## Finding the pressure that brings LiH (rock salt) to a chosen Debye temperature

This search asks which pressure gives LiH (rock salt) a Debye temperature of 1508 K, to within 20 K. Each step is a PBEsol calculation in Quantum ESPRESSO 7.5. Only the settings 0, 5, 10 and 20 GPa are available for calculation.

The search opens at 0 GPa with a result of 1193 K. No setting lies past the first one, and that first run gives a value that is too low. The search therefore turns to the remaining side and tries 5 GPa, which produces 1309 K.

A linear estimate places the target around 13.6 GPa. We take the nearest setting, 10 GPa, and obtain 1394 K. Drawing a straight line through the two latest points puts the target near 16.7 GPa. At 20 GPa, the nearest setting we can use, the value is 1521 K. That is within the tolerance, so the search stops here.